At which biaxial strain in the (001) plane does NbWMoSi6 (Fmm2) reach a density of 7.41 g/cm³, within 0.03 g/cm³? This is determined by calculations with r2SCAN in VASP. Runs exist for -2.4, -1.2, 0, +1.2 and +2.4 % only. Other settings are not covered.

Run 1: -2.4 %, result 7.55 g/cm³. Value so far: too high. Physically, stretching a crystal usually lowers its density. The search therefore moves to -1.2 %, with the result 7.40 g/cm³. The result matches 7.41 g/cm³ within the tolerance. The search ends after two runs.